Candidates with a given electronic permittivity from crystals that contain tin

Among 10 crystals that contain tin, one with an electronic permittivity within 0.090 of 6.150 is sought. Calculations with PBEsol in the unnamed plane-wave code are run for one candidate at a time. For each candidate, the band gap is already known from earlier calculations:

```
candidate           band gap (eV)
Ge3SnSe2S6 (P1)              1.80
SiGe3Sn2N8 (C2)              1.29
SnO2 (I4_1/amd)              1.53
Ba3Ti2SnO9 (P-3m1)           2.57
SnSiO4 (P-6m2)               2.78
Ge5SnN8 (I-4)                1.32
LiGaSnS4 (I-4)               2.23
Hf3SnO8 (P-4m2)              2.58
Zr3SnO8 (Immm)               2.54
GeSnSeS3 (P1)                1.73
```

Among crystals that contain tin, a larger band gap has mostly gone with a lower electronic permittivity in earlier results, and the search uses this as a guide.

The search begins with SnSiO4, which gives 2.284. With the result too low, Ge5SnN8 follows, having a smaller band gap of 1.32 eV. It gives 6.191. That makes it the crystal sought, and the search stops after two runs.